The task: among 9 films with (001) faces, find one with an electron affinity of 1.82 eV, within 0.10 eV. Each candidate takes a PBEsol calculation in GPAW, run one after another. Here is the band gap of each candidate, as found in earlier calculations.

```
candidate,crystal structure,film,band gap (eV)
RbHgSe(001),–,"7 Å, Rb at the surface",1.0
MgF2(001),rutile,10.7 Å,6.1
Ta2VN5(001),–,"10 Å, V at the surface",0.9
OsSe2(001),–,"9 Å, Se at the surface",0.3
MgS(001),–,"10 Å, Mg at the surface",2.9
MgSnO3(001),C2/m,18.1 Å,2.0
PdPtTe4(001),P2_1/c,6.6 Å,0.2
MgSiO3(001),C2/m,16.5 Å,2.8
Sr3Pb2S5(001),–,"15 Å, Pb at the surface",1.2
```

In earlier results for films with (001) faces, the electron affinity mostly falls as the band gap rises, so a larger band gap points to a smaller electron affinity. This guides our choice.

The first candidate is Sr3Pb2S5(001), with an electron affinity of 3.42 eV.

To come down, we choose MgS(001), whose band gap is larger, at 2.9 eV. Its result is 2.70 eV.

The result is above the target, so we move to a larger band gap. The crystal MgF2(001), at 6.1 eV, gives 1.73 eV.

That is close enough to the target of 1.82 eV, so this crystal is the answer.